Calculations with MACE-MPA-0 in MACE 0.3.16 are carried out on 11 selenium-doped crystals, one at a time, to find one with a substitution energy of 2.344 eV, within 0.100 eV.

Earlier calculations provide the distance to the site's neighbours for every candidate, as summarised in the following table.

| candidate | crystal structure | defect | mean distance to neighbours (Å) |
|---|---|---|---|
| AlH6ClO4 | C2/c | Se-doped, cell of 48 atoms | 2.3371 |
| CuPN2 | I-42d | Se-doped, cell of 40 atoms | 2.1972 |
| RbI | rock salt | Se-doped, cell of 32 atoms | 3.4097 |
| Al3Ga4BAs4N4 | P3m1 | Se-doped, cell of 32 atoms | 2.4354 |
| Zr2N | P4_2/mnm | Se-doped, cell of 24 atoms | 2.5249 |
| Y2C2IBr | – | Se-doped, sheet, cell of 24 atoms | 2.8113 |
| InCuO2 | R-3m | Se-doped, cell of 28 atoms | 2.1332 |
| Al2Ga3InN6 | P3m1 | Se-doped, cell of 36 atoms | 2.4644 |
| Hf2IBrN2 | – | Se-doped, sheet, cell of 24 atoms | 2.9798 |
| Zr3CN | R3c | Se-doped, cell of 30 atoms | 2.5489 |
| CaCdBiF | P4/nmm | Se-doped, cell of 32 atoms | 3.0344 |

Among selenium-doped crystals, a larger distance to the site's neighbours has mostly been found together with a lower substitution energy in earlier results, and the search is directed accordingly.

For Se-doped Hf2IBrN2, the first crystal considered, the calculation gives 1.124 eV. The value lies below the target. The search therefore moves to Se-doped Zr3CN, whose distance to the site's neighbours of 2.5489 Å is smaller, and obtains 2.304 eV. This is the crystal that was sought, and the search concludes here.